The biaxial strain in the (100) plane that gives WMo5 (C2/m) a chosen mean nearest-neighbour distance

The question here is at which biaxial strain in the (100) plane the mean nearest-neighbour distance of WMo5 (C2/m) reaches 2.693 Å, within 0.003 Å. It is answered with PBEsol calculations in VASP. Calculations for this entry are available only at 0, +1, +2 and +3 %.

The first run, at 0 %, gives 2.713 Å. Too high at the extreme setting, so the next run moves inward. At +1 % the result is 2.693 Å. The result lies within the allowed deviation from the target, so the search ends after two runs.